At which strain along [100] under uniaxial stress does the density of BaSrTi2O6 (I4mm) reach 5.573 g/cm³, within 0.006 g/cm³? Answered by PBEsol calculations in VASP. Runs are possible only at 0, +1.5, +3 and +4.5 %.

At 0 % the result is 5.650 g/cm³. Value too high. Because stretching a crystal usually lowers its density, the search moves to +1.5 %. Result: 5.615 g/cm³. A straight line through the last two results points to about +3.3 %. +3 % is the nearest setting and gives 5.576 g/cm³. That meets the target of 5.573 g/cm³ within tolerance after three runs. Search complete.